### Screening crystals that contain cadmium for a target band gap

Candidates come from a set of 12 crystals that contain cadmium, and HSE06 calculations in VASP 6.6.1 give the band gap of each in turn until one reaches 1.525 eV, within 0.080 eV. A relaxation with PBEsol precedes these calculations and supplies the crystal structures. The table below lists the known mean atomic mass for every candidate.

```
candidate          mean atomic mass (u)
ZnCd3Te4 (Cm)                       114
ZnCdTe2 (P3m1)                      108
RbCdSb (P4/nmm)                     107
Mg2Cd2HgS5 (R3m)                     63
CdHg3S4 (P-43m)                     105
Ba2CdWO6 (Fm-3m)                     67
Cd2GeSnP4 (Fmm2)                     68
Cd6Te5Se (P-3m1)                    116
MgCd3O4 (P3m1)                       53
MgCdHgS3 (P3m1)                      72
ZnCdSe2 (R3m)                        84
Be3Cd3Se5S (P3m1)                    66
```

Among crystals that contain cadmium, a higher mean atomic mass mostly goes with a smaller band gap, according to earlier results. The search uses this to choose among the candidates.

1. For the first candidate, Cd2GeSnP4, the calculation yields a band gap of 0.737 eV.
2. This is too low, so the next candidate has a lower mean atomic mass: MgCd3O4, at 53 u. It gives 1.475 eV.

The search therefore ends with this crystal as the one sought.